The question for CaSnPbCl6 (P312) is at which biaxial strain in the (0001) plane its effective electron mass reaches 0.575 mₑ, within 0.006 mₑ. We answer it with PBEsol calculations in VASP. For this study, runs are limited to -1.2, 0, +1.2 and +2.4 %, with nothing in between.

The first run, at 0 %, gives 0.604 mₑ.

Since the result is too high and a single run gives no direction, we add a run at +1.2 %, which gives 0.641 mₑ.

The straight line through the two most recent runs hits the target around -0.9 %. At -1.2 %, the nearest available setting, we get 0.573 mₑ.

That result is within the tolerance, which wraps up the search after three runs.

All of the runs mentioned so far are summarised below, in the sequence in which they were made.

```
strain (%)  electron mass (mₑ)
0                        0.604
1.2                      0.641
-1.2                     0.573
```